The target is a volume per atom of 11.992 Å³ ± 0.020 Å³ for TiMo3N2 (Imm2). The biaxial strain in the (001) plane is varied and each setting is evaluated with PET-MAD-S 1.6 in UPET 0.3.1. Calculations are available only at the following settings: -1, 0, +1 and +2 %.

The search starts at 0 %, giving 11.891 Å³. The current value is too low. Since stretching a crystal usually gives it more volume, the next run uses +2 % and gives 12.105 Å³.

From a straight line through the last two runs, the target lies at about +0.9 %. The run at +1 %, the closest available setting, gives 11.999 Å³. The target of 11.992 Å³ is thus reached within tolerance after three runs.